The question was at which biaxial strain in the (0001) plane the strain normal to the plane of Ni2BiAs (P-6m2) would be −1.1 %, with a tolerance of 0.2 %. It was answered by runs with PBEsol in GPAW. Only the settings -1.5, -0.75, +0.75 and +1.5 % were open to calculation.

Starting at −1.5 %, the calculation returned 2.4 %.

The result up to this point was too high. Because a crystal that is stretched in a plane usually gets thinner across it, the setting was changed to +0.75 %. This gave −1.1 %.

With this value inside the tolerance, the search was complete after two runs.